**Selecting from films with (110) faces by electron affinity**

The question is which of 14 films with (110) faces has an electron affinity of 3.004 eV, within 0.080 eV. The electron affinity is calculated for one candidate at a time with PBEsol in VASP.

From earlier calculations, the band gaps of the candidates are as follows.

| candidate | crystal structure | film | band gap (eV) |
|---|---|---|---|
| Mg3Zn2O5(110) | I4/mmm | 8.5 Å | 1.804 |
| BaTe(110) | rock salt | 14.8 Å | 1.252 |
| ZnSe(110) | zinc blende | 17.9 Å | 1.562 |
| Ba3Sr2S5(110) | – | 11 Å, Sr at the surface | 1.550 |
| ReMoTe2S2(110) | Imm2 | 10.1 Å | 0.150 |
| Si(110) | Ia-3 | 4.7 Å, H-capped | 1.958 |
| InP(110) | zinc blende | 10.4 Å | 0.990 |
| YbH2(110) | Pnma | 8.9 Å | 2.877 |
| B3P2N(110) | – | 10 Å, N at the surface | 0.636 |
| Ti2N2O(110) | Cmc2_1 | 5.1 Å | 2.305 |
| LuNbO4(110) | I4_1/amd | 10.1 Å | 3.717 |
| LiZn2CuP2(110) | – | 8 Å, Cu at the surface | 0.603 |
| CaSO4(110) | F-43m | 12.0 Å | 4.896 |
| Mg4ZnO5(110) | I4/m | 18.9 Å | 2.516 |

In earlier results for films with (110) faces, the electron affinity is mostly smaller where the band gap is larger. This is used to choose the next candidate.

Starting with LiZn2CuP2(110), the calculation gives 3.952 eV. The value lies above the target, so the search turns to a larger band gap and takes Si(110), at 1.958 eV. This gives 3.037 eV. That value lies close enough to 3.004 eV, and this crystal ends the search after two runs.